The question here is simple: which shear strain ε_xz gives Al2CdS4 (I-4) a minimum direct gap of 2.83 eV, to within 0.01 eV? We answer it step by step with PBEsol calculations in the unnamed plane-wave code. Only the following settings are available for the runs: 0, +0.4, +0.8, +1.2 and +1.6 %.

Our first calculation is at +1.2 %. The result is 2.80 eV. We are below the target, and we cannot tell from one result which way to go. A run at +1.6 % gives 2.77 eV. A linear estimate from the last two runs points to about +0.80 %. The nearest setting we can use is +0.8 %, and it gives 2.83 eV. This lies within the tolerance, so the search is finished after three runs.